For Au (hcp), I searched for the biaxial strain in the (11-20) plane that gives a Fermi velocity of 11.92 ×10⁵ m/s within 0.04 ×10⁵ m/s, using calculations with LDA in FLEUR. The atomic positions and cell shapes come from a relaxation that I had done before with PBE. Runs were possible only at -1.6, -0.8, 0, +0.8 and +1.6 %, so I had to choose from these values.

The first calculation was at 0 %, and the result was 12.24 ×10⁵ m/s.

Since the result was too high and a single run did not show the direction, I ran a second calculation at −1.6 %, which gave 11.91 ×10⁵ m/s. Because this result is within the tolerance of the target, I did not need any further runs.